### Using strain along [010] under uniaxial stress to adjust the mean nearest-neighbour distance of SrSnO3 (Imma)

For SrSnO3 (Imma), the mean nearest-neighbour distance depends on the strain along [010] under uniaxial stress. We look for the setting that gives 2.150 Å, within 0.001 Å, using PBEsol in VASP 6.6.1. Only a fixed set of settings can be run: 0, +1.2, +2.4 and +3.6 %.

The first run, at 0 %, gives 2.147 Å.

Here the result is too low. Since stretching a crystal usually moves its atoms apart, we can tell where to look rather than guess. The next run uses +1.2 %, and it yields 2.150 Å. This is within the tolerance of the target, so the search ends after two runs.